At which biaxial strain in the (001) plane does the density of AlIr (CsCl type) come to 13.39 g/cm³, within 0.01 g/cm³? I tried to answer this with PET-OMat-S calculations in UPET. Only the following settings could be computed: -1.5, -1, -0.5 and 0 %.

The first calculation, at 0 %, comes out at 13.29 g/cm³. So far the value was too low. It is well established that stretching a crystal usually lowers its density, so the next setting to try was −1 %, and it gave 13.38 g/cm³. Since this is within the tolerance, there was no need for another run.